On the biaxial strain in the (0001) plane required for a prescribed in-plane stress of Li2TaNbO6 (R3)

This section determines the biaxial strain in the (0001) plane at which the in-plane stress of Li2TaNbO6 (R3) equals -5.7 GPa to within 0.5 GPa, using PBE calculations in VASP. Within the present scheme, calculations are possible exclusively at -2.4, -1.2, +1.2 and +2.4 %.

At +2.4 %, the first calculation yields 4.6 GPa. The current value is too high. It is known that more stretching needs more tensile stress. The search therefore moves to -1.2 %, which yields -2.8 GPa. Linear estimation from the last two results places the target near -2.6 %. The closest setting available is -2.4 %, where the value is -5.8 GPa. This value meets the target of -5.7 GPa within the tolerance, and no further run is needed.